## Search over biaxial strain in the (001) plane for a given mean nearest-neighbour distance of Sr2HfTiO6 (I4/m)

For Sr2HfTiO6 (I4/m), the biaxial strain in the (001) plane is varied until the mean nearest-neighbour distance is within 0.002 Å of 2.097 Å. The runs use MACE-MPA-0 in MACE. The available settings are limited to -3, -1.5, 0, +1.5 and +3 %.

The first run, at 0 %, gives 2.125 Å.

The last result is too high. Given that stretching a crystal usually moves its atoms apart, the search moves to -3 %. This setting yields 2.097 Å.

The value falls inside the tolerance, which ends the search.